Among 10 crystals of space group P2/m that contain nitrogen, we looked for a Debye temperature of 635.9 K, within 7.0 K. The Debye temperature was computed with PET-OMat-S+D3(BJ) in UPET for one candidate at a time. We list below the volume per atom of each candidate. The values come from earlier calculations.

```
candidate,volume per atom (Å³)
Sc7InN8,11.406
YSc2InN4,12.390
Sc3AlIn2N6,11.244
ScAlIn2N4,11.252
Sc2AlIn3N6,11.544
YScAlInN4,11.578
Y3Sc2InN6,13.080
YAl2InN4,10.812
Y2ScAlN4,12.117
Sc5AlN6,10.774
```

The choice of candidates followed a trend from earlier results for crystals of space group P2/m that contain nitrogen. In these, the Debye temperature mostly falls as the volume per atom rises. The first candidate is Sc5AlN6. Its Debye temperature is 894.4 K. The result exceeds the target. YSc2InN4, with its larger volume per atom of 12.390 Å³, gives 640.5 K. It is therefore the crystal we were looking for. The search took two runs.